At which shear strain between [1-100] and [11-20] does the mean nearest-neighbour distance of MoSeS (P-6m2) reach 2.4580 Å, within 0.0010 Å? This is answered here by calculations with PBE+D3(BJ) in VASP 6.6.1. For this question, results exist at 0, +1.8, +3.6 and +5.4 % only.

A first calculation at 0 % yields 2.4643 Å. The search began at one boundary of the settings, where the value proved too high. Moving to the only side left, it tries +3.6 % and finds 2.4512 Å.

A straight line through the last two runs reaches the target at about +1.7 %. The nearest available setting is +1.8 %, which gives 2.4577 Å. This meets the target within the tolerance, and the search stops after three runs.

The complete set of runs described here is given in the table that follows, in chronological order.

```
strain (%),mean nearest-neighbour distance (Å)
0,2.4643
3.6,2.4512
1.8,2.4577
```